The aim here is to find the share of Ga replaced by Al that gives Ga2In3P5 (I-4m2) a density of 3.967 g/cm³, within 0.030 g/cm³. I ran the calculations with GFN1-xTB in tblite. The settings are limited to 0, 25, 50, 75 and 100 %, so any run has to use one of them.

The search began at 25 %, with a result of 4.186 g/cm³. The value is too high, and one run alone does not show the direction. A second run at 75 % gave 3.912 g/cm³. The runs at 25 % and 75 % bracket the target. I tried 50 %, in between, and got 4.051 g/cm³. This search ended without a match. 50 % and 75 % are next to each other among the available settings, and their results enclose 3.967 g/cm³, yet both fall outside the tolerance. I record 75 % as the closest, with 3.912 g/cm³. Interpolating linearly between them puts the target at about 65 %.

For reference, here are all of these runs in the order they were carried out.

```
share replaced (%)  density (g/cm³)
25                            4.186
75                            3.912
50                            4.051
```